# Searching crystals of four elements for a chosen band gap

In this example we search 12 crystals of four elements for one with a band gap of 1.34 eV, within 0.10 eV. Each candidate's band gap is calculated in turn with PBE in the unnamed code.

Earlier calculations provide the following values of the formation energy for the candidates.

| candidate | structure | formation energy (eV/atom) |
|---|---|---|
| NiPt5Si5Ge | Pm | -0.5209 |
| La2ScAlO6 | P4/mmm | -3.2769 |
| In7Sb3As3P | P1 | -0.1741 |
| La4MnS6O | P6_3mc | -2.1296 |
| Sr2NbBiO6 | P4/mmm | -2.2409 |
| BaSrHf2O6 | P4/mmm | -3.3072 |
| SrAg4PbO4 | C2 | -0.8470 |
| KLiTa2O6 | R32 | -2.6135 |
| Li4Ag4S3O | Imm2 | -0.7422 |
| ScAlIn4N6 | Cm | -0.3826 |
| AgAuPdSn | R-3m | -0.1718 |
| VMnB2S6 | R-3 | -0.4593 |

We can use earlier results for crystals of four elements here: those with a higher formation energy mostly have a smaller band gap, so this guides the choice.

Our first calculation is for AgAuPdSn, and it gives 0.00 eV.

Since the value is too low, we look for a lower formation energy. SrAg4PbO4 has -0.8470 eV/atom, and its result is 1.81 eV.

If we draw a straight line through the last two results, the target falls at a formation energy of roughly -0.6717 eV/atom. The closest remaining candidate is Li4Ag4S3O (-0.7422 eV/atom), which gives 1.32 eV.

This is within the tolerance, so this crystal is the one we were looking for.